Finding a target longitudinal speed of sound among crystals with the zinc-blende structure

Which of 10 crystals with the zinc-blende structure has a longitudinal speed of sound of 4.69 km/s, within 0.10 km/s? This is answered by calculating the longitudinal speed of sound of one candidate at a time, with PET-OMat-S+D3(BJ) in UPET 0.3.1. The table below lists the mean nearest-neighbour distance of each candidate, taken from earlier calculations.

| candidate | mean nearest-neighbour distance (Å) |
|---|---|
| CdTe | 2.8256 |
| MgS | 2.4357 |
| AlP | 2.3609 |
| InAs | 2.6485 |
| ZnS | 2.3295 |
| GaN | 1.9556 |
| CdSe | 2.6515 |
| AlSb | 2.6648 |
| GaP | 2.3577 |
| InP | 2.5513 |

Among crystals with the zinc-blende structure, earlier results suggest that the longitudinal speed of sound mostly falls as the mean nearest-neighbour distance rises. The search uses this to choose the next candidate.

For the first candidate, CdTe, the calculation gives 2.96 km/s.

Too low, so the next choice is InP, whose mean nearest-neighbour distance is smaller (2.5513 Å). The result is 4.69 km/s.

The search stops here, since this crystal is the one that was looked for.